# Finding the strain along [11-20] under uniaxial stress that gives BN (P6_3/mmc) a target volume per atom

The question is at which strain along [11-20] under uniaxial stress the volume per atom of BN (P6_3/mmc) reaches 9.364 Å³, within 0.008 Å³. I answered it with GFN1-xTB calculations in tblite. The only settings I can do runs at are 0, +1, +2 and +3 %.

I started at +1 % and got 9.254 Å³.

At this point the value is too low. Since stretching a crystal usually gives it more volume, I moved to +3 %, which gave 9.359 Å³.

Since this is within the tolerance, I ended the search here.